The aim was to find, among 11 crystals of space group P3m1, a crystal whose shear modulus is 40 GPa to within 4 GPa. Each candidate was calculated separately using PET-MAD-S 1.6 in UPET. For each candidate, the mean nearest-neighbour distance from earlier calculations is as follows.

```
candidate   mean nearest-neighbour distance (Å)
MgZn2BeTe4                                 2.59
SiGeSn2                                    2.58
Cd2HgTeS2                                  2.60
VGe2B                                      2.20
YGaN2                                      2.02
HfTa2CN2                                   2.21
HfTi2CN2                                   2.16
Al2Ga3InN6                                 1.94
MgZn5Te5S                                  2.58
Mg4TeSe2S                                  2.56
Si3Sn                                      2.42
```

The choice of the next candidate is guided by earlier results for crystals of space group P3m1, in which a larger mean nearest-neighbour distance mostly coincided with a lower shear modulus.

The calculation for MgZn2BeTe4, the first candidate, gives 22 GPa. That is too low, so the next candidate should have a smaller mean nearest-neighbour distance: Mg4TeSe2S, at 2.56 Å. It gave 17 GPa. For Mg4TeSe2S, the outcome departed from the target instead of approaching it, indicating that the mean nearest-neighbour distance is only a rough guide. Since the result is below the target, I chose a crystal with a smaller mean nearest-neighbour distance, namely Si3Sn (2.42 Å), which gave 41 GPa. That matches the target of 40 GPa, so this crystal is the one looked for.